## Selection by effective hole mass among crystals of space group Cm

Which of 12 crystals of space group Cm has an effective hole mass of 0.82 mₑ, within 0.03 mₑ? The effective hole mass is calculated with PBEsol in SIESTA 5.4.2, one candidate at a time. Values of band gap for the candidates, taken from earlier calculations:

```
candidate,band gap (eV)
AlIn3P4,1.18
Al5Sb4As,1.06
Li3TaNb2O9,2.53
ScGaInN3,1.54
SiGeSnN4,1.08
Mg5HgTe2Se3S,1.50
Zn2Cd2HgSe4S,0.46
Al7BN8,4.08
AlGa3AsP3,1.42
Mg6Te3SeS2,2.06
SiGe3Sn2N8,0.84
Al2Ga3As4P,1.21
```

For crystals of space group Cm, earlier results link a larger band gap mostly to a larger effective hole mass. The search uses this to choose candidates. The search starts with Mg5HgTe2Se3S, whose effective hole mass comes out as 0.47 mₑ. Too low, hence a larger band gap. Mg6Te3SeS2, at 2.06 eV, gives 0.83 mₑ. The value falls inside the tolerance, so the search stops with this crystal.